Finding the pressure that gives Ga3AlAs4 (Amm2) a target density

At which pressure does the density of Ga3AlAs4 (Amm2) reach 4.83 g/cm³, within 0.02 g/cm³? Calculations with PBE in VASP answer this. Calculations are available only at the following settings: 0, 2, 4, 6 and 8 GPa.

At 4 GPa, the result is 4.97 g/cm³.
The value so far is too high. Since pressure raises the density, the next run moves to 0 GPa, which gives 4.70 g/cm³.
The last two runs, joined by a straight line, point to about 1.9 GPa. The run at 2 GPa, the nearest setting, gives 4.84 g/cm³.
This lies within the tolerance of the target, so the search ends after three runs.